## Picking one of the crystals that contain palladium by its volume per atom

Which crystal should we pick? The candidates are 10 crystals that contain palladium. The goal is a volume per atom of 10.158 Å³, within 0.500 Å³. We compute the volume per atom of each candidate separately, with PBEsol in VASP 6.6.1. Below is the known mean atomic mass of each candidate.

| candidate | mean atomic mass (u) |
|---|---|
| Rb2Pd3S4 (Fddd) | 68.7 |
| In7Pd2Sn3 (P3m1) | 114.4 |
| CuPd3Sn4 (P-3m1) | 107.2 |
| Ag2PdPbO4 (I-4m2) | 74.2 |
| Co2Ni2PdPt3 (Amm2) | 115.9 |
| AuPdSn4Bi4 (P222_1) | 161.4 |
| MnFeNi3Pd3 (Pmmm) | 75.8 |
| CoPdGe2 (P2_1) | 77.7 |
| GaCo6PdN2 (P4/mmm) | 55.8 |
| PdPtTe2Se2 (P2/m) | 119.1 |

Among crystals that contain palladium, a higher mean atomic mass mostly goes with a larger volume per atom. This guides our choice.

The first candidate is PdPtTe2Se2. Its volume per atom comes out at 22.004 Å³.

Since the value exceeds the target, the next candidate should have a lower mean atomic mass. This is Rb2Pd3S4, at 68.7 u, which yields 24.137 Å³.

The value for Rb2Pd3S4 went the wrong way. A rule of thumb is only a tendency. Clearly the mean atomic mass is not the whole story. We keep searching. Since the value exceeds the target, the next candidate should have a lower mean atomic mass. This is GaCo6PdN2, at 55.8 u, which yields 10.248 Å³.

This crystal is the one we were looking for.